Our goal is an electron affinity of 4.122 eV for CdS (wurtzite), within 0.020 eV, and the setting we can change is the thickness of a film with (10-10) faces. We find it by running PBE0@PBE calculations in GPAW 26.7.0. These calculations did not relax the structures themselves. The structures had already been relaxed with PBE. Before we look for an answer, keep in mind that calculations can only be run at a fixed set of settings, namely 7.3, 10.9, 14.5 and 18.1 Å.

As a starting point we choose 14.5 Å, and the calculation gives 4.053 eV.
The result is lower than we want, but one run cannot tell us the direction to take. We therefore make a second run at 18.1 Å, which gives 4.117 eV.
We have reached 4.122 eV within the tolerance, and the search ends here.